# Which of the crystals that contain tin has the transverse speed of sound we want

Out of 14 crystals that contain tin, we look for one with a transverse speed of sound of 2.187 km/s, within 0.100 km/s, and compute the transverse speed of sound one candidate at a time with PBEsol in GPAW 26.7.0. The table below collects the mean nearest-neighbour distance of each candidate, as earlier calculations give it.

| candidate | mean nearest-neighbour distance (Å) |
|---|---|
| TiSnO4 (I-4m2) | 1.986 |
| Ge3Sn2C (P3m1) | 2.297 |
| Ge2SnTe3 (P3m1) | 2.908 |
| SnP (rock salt) | 2.755 |
| CsRbSnF6 (P3m1) | 2.216 |
| Ir3Sn2S2 (R-3m) | 2.447 |
| Ti2SnPbO6 (I4mm) | 1.968 |
| Mg4TiSnO8 (F-43m) | 1.947 |
| Mg4SiSn (P4/mmm) | 2.798 |
| Cs2HgSnTe4 (I-42m) | 3.032 |
| Ti2GeSnO8 (Cmm2) | 1.934 |
| KLaSn2O6 (P4/mmm) | 2.180 |
| GeSn (wurtzite) | 2.640 |
| SiSn3O8 (R-3) | 1.907 |

We lean on a trend from earlier results. In crystals that contain tin, the ones with a larger mean nearest-neighbour distance mostly show a lower transverse speed of sound, and that tells us where to look.

We try SnP first and find 2.812 km/s. Too high. We move to a larger mean nearest-neighbour distance and take Cs2HgSnTe4, whose mean nearest-neighbour distance is 3.032 Å. It gives 1.126 km/s. Fitting a straight line to the last two results, we land at a mean nearest-neighbour distance of roughly 2.858 Å. Among those left, Ge2SnTe3 is closest with 2.908 Å, and it gives 2.197 km/s. That matches what we want, so this crystal is our answer.